Finding the share of Ge replaced by Si at which Ge (diamond) reaches a target density

Calculations with LDA in GPAW were used to determine the share of Ge replaced by Si at which Ge (diamond) attains a density of 2.54 g/cm³, within 0.09 g/cm³. Within this study, runs can be made at 0, 37.5, 62.5, 87.5 and 100 % and at no other setting.

The first run, at 100 %, gives 2.36 g/cm³. 87.5 % was tried next, because the first run, made at the end of the range of settings, gave a value that was too low and left candidates on one side only. It gave 2.79 g/cm³. No setting reached the target of 2.54 g/cm³. The neighbouring settings 87.5 % and 100 % bracket it, but neither result lies within the tolerance. The closest is 100 %, with 2.36 g/cm³, and linear interpolation between the two results places the target at about 95 %.